My question here is simple: what biaxial strain in the (0001) plane brings the effective hole mass of Mo2TeSeS2 (P3m1) to 1.21 mₑ, give or take 0.03 mₑ? To find out, I ran rev-vdW-DF2 calculations in VASP. The settings available to me were limited to -3, -2, -1 and 0 %.

The first calculation, at 0 %, comes out at 1.07 mₑ.
Because I had started at an extreme setting and fallen short, there was only one direction left to go. I moved to -1 % and obtained 1.21 mₑ.
This is within the tolerance, so the search is over.